We sought the crystal among 16 crystals that contain gold whose bulk modulus is 105.8 GPa, within 5.0 GPa. The bulk modulus was calculated for one candidate at a time with MACE-MPA-0 in MACE 0.3.16. Earlier calculations provide the formation energy for every candidate. These values are given in the following table.

```
candidate     structure  formation energy (eV/atom)
CoAuGe2          Pmn2_1                        0.02
CuAu7             Fm-3m                        0.01
Cu2AgAuSn2       P4/mmm                       -0.02
In2Ni3Au         P6/mmm                       -0.05
AuPd3Pt            Pmmm                       -0.04
GaAuGeTe2Se2         C2                       -0.25
Zr2InCoAu          Cmmm                       -0.49
GaAuGeTe4           I-4                       -0.19
Sr8Au5Pt3As8       Amm2                       -0.97
Cs5AuSb2           R-3m                       -0.45
ZnAu2O4        I4_1/amd                       -0.53
Mn2Au3Ir3         P-4m2                        0.07
Au3Pd3Sn2         P-6m2                       -0.27
GaAuTeSe         P4/mmm                       -0.18
Sr4AuPt3As4    P6_3/mmc                       -1.00
Ni2AgAu            P2/m                        0.22
```

Among crystals that contain gold, a higher formation energy mostly goes with a higher bulk modulus, according to earlier results. We use this to guide the search.

We started with GaAuTeSe, which gave 66.2 GPa.

With the result below the target, we turned to Mn2Au3Ir3, whose formation energy of 0.07 eV/atom is higher. It yielded 183.9 GPa.

Drawing a straight line through the last two results gives a formation energy of about -0.10 eV/atom for the target. We chose In2Ni3Au, at -0.05 eV/atom, and obtained 102.9 GPa.

It is therefore the crystal that was looked for. The search required three runs.